Mean nearest-neighbour distance of GeS (R3m) as a function of biaxial strain in the (0001) plane

We look for the biaxial strain in the (0001) plane at which GeS (R3m) has a mean nearest-neighbour distance of 2.544 Å. A deviation of up to 0.002 Å is accepted. Each run is an LDA calculation with Quantum ESPRESSO 7.5. Only the settings -1.5, -0.75, 0, +0.75 and +1.5 % are available for runs.

At +1.5 %, the first calculation gives 2.568 Å.

The search stands at a value that is too high. It is known that stretching a crystal usually moves its atoms apart. Following that, the next setting is +0.75 %. It gives 2.555 Å.

A straight line through the last two runs reaches the target at about +0.12 %. The nearest available setting is 0 %, which gives 2.543 Å.

That is within the tolerance of the target. The search ends here.